Calculations with PBE0@PBE in GPAW are used to find the biaxial strain in the (001) plane at which MgSb2O6 (P4_2/mnm) has a band gap of 3.34 eV, to within 0.02 eV. Relaxation of the structures had been carried out beforehand with PBE. Calculations are available for -1.5, 0, +1.5 and +3 % only.

At 0 %, the first run yields 3.48 eV. The value is too high. Since one run does not show which way to go, a second run is made at +3 %, giving 3.19 eV. From the last two runs, a straight line suggests about +1.4 %. The closest setting available is +1.5 %, which yields 3.33 eV. This is within the tolerance, and the search is ended.

The runs are summarised in the following table, in the order in which they were carried out.

| strain (%) | band gap (eV) |
|---|---|
| 0 | 3.48 |
| 3 | 3.19 |
| 1.5 | 3.33 |